We search 11 crystals that contain gallium for a transverse speed of sound of 3.03 km/s, within 0.07 km/s, calculating one candidate at a time with PBEsol in GPAW. For each candidate, the table gives the known mean atomic mass.

\begin{tabular}{lr}
\hline
candidate & mean atomic mass (u) \\
\hline
ZnBeGaCuS4 (I-4) & 42 \\
AlGaRu2 (P4/mmm) & 75 \\
NaGa2TlTe4 (I422) & 110 \\
ZnGaInSe4 (I-4) & 81 \\
GaInSb2 (P3m1) & 107 \\
Li2GaInTe4 (I-4) & 89 \\
MgGa3 (Cu3Au type) & 58 \\
Ga4Sb3As (P-43m) & 90 \\
MnGaCo2 (Heusler) & 61 \\
Al3GaSb4 (P-43m) & 80 \\
GaInSe2 (Pmn2\_1) & 86 \\
\hline
\end{tabular}

Earlier results on crystals that contain gallium point to a trend: where the mean atomic mass is higher, the transverse speed of sound is mostly lower. This trend guides the choice. First we calculate Li2GaInTe4, which gives a transverse speed of sound of 1.53 km/s. That is too low, so we turn to a crystal with a lower mean atomic mass: ZnBeGaCuS4, with 42 u. It gives 3.23 km/s. The value is too high. Next comes MgGa3, whose mean atomic mass of 58 u is higher, and it gives 1.67 km/s. After three runs, we stop the search. The rule and the results point to a mean atomic mass between 42 u and 58 u, and no candidate we have not yet tried lies in that window. ZnBeGaCuS4 comes closest, with 3.23 km/s.